This search looks for the pressure that brings the volume per atom of MgF2 (rutile) to 10.65 Å³, with a tolerance of 0.03 Å³, using PBE+D3(BJ) calculations run in GPAW. We were able to run the calculations at 0, 2, 4 and 6 GPa, and at no other settings.

The first run, at 0 GPa, gives 11.03 Å³.

Because pressure lowers the volume per atom, a result that is too high tells us which side of the range to try next. We therefore choose 2 GPa and obtain 10.82 Å³.

A straight line through the last two runs reaches the target at about 3.6 GPa. The nearest available setting is 4 GPa, which gives 10.64 Å³.

This lies within the tolerance, which completes the search.